Finding the pressure at which La2CoNi (R3m) reaches a target Fermi velocity

Using CP2K with rev-vdW-DF2, we search for the pressure that gives La2CoNi (R3m) a Fermi velocity of 2.16 ×10⁵ m/s, accepting any result within 0.01 ×10⁵ m/s of this value. The setup permits computations at 0, 2, 4 and 6 GPa, and no further settings are included in the series.

Starting at 0 GPa, we obtain 2.27 ×10⁵ m/s.
With the first run placed at the outermost setting and its result above the target, every remaining candidate lies on one side. The next step is 4 GPa, and it gives 2.16 ×10⁵ m/s.
This lies within the tolerance around the target of 2.16 ×10⁵ m/s, so the search ends here after two runs.